Here the task is to find the biaxial strain in the (100) plane that brings the volume per atom of HfRh3Ir3As4 (Amm2) to 15.66 Å³, with a tolerance of 0.02 Å³. The runs are done with PBE in GPAW. For this question I work with the settings -2, -1, 0, +1 and +2 % only, because those are the ones at which a run can be done.

I begin at 0 %, which gives 15.92 Å³.

I have a value that is too high. Because stretching a crystal usually gives it more volume, the next setting to try is -2 %, and it yields 15.67 Å³.

This is close enough to the target of 15.66 Å³, and the search ends after two runs.